Target: a band gap of 1.855 eV, within 0.060 eV. Candidates: 9 crystals that contain zinc. Each is calculated in turn with LDA in CP2K 2026.2. The mean atomic mass of each candidate is already known:

| candidate | mean atomic mass (u) |
|---|---|
| Zn3Br4F2 (I4/mmm) | 62 |
| Zn2TeSe (R-3m) | 84 |
| MgZn2O3 (P6_3mc) | 34 |
| MgZn3Se2S2 (C2) | 55 |
| ZnCd3S4 (P3m1) | 66 |
| MgZn2Cd3Te6 (P31m) | 105 |
| Mg2Zn3O5 (I-4m2) | 32 |
| MgZn3C4N8 (R-3m) | 24 |
| Mg5ZnCdSe7 (Imm2) | 61 |

For crystals that contain zinc, earlier results indicate that the band gap is mostly smaller where the mean atomic mass is higher. The search uses this to decide which candidate to try.

First candidate: Mg2Zn3O5, with 1.483 eV.

This is too low. The next candidate is MgZn3C4N8, whose mean atomic mass is lower, at 24 u. It gives 1.892 eV.

This is the crystal searched for. The search ends.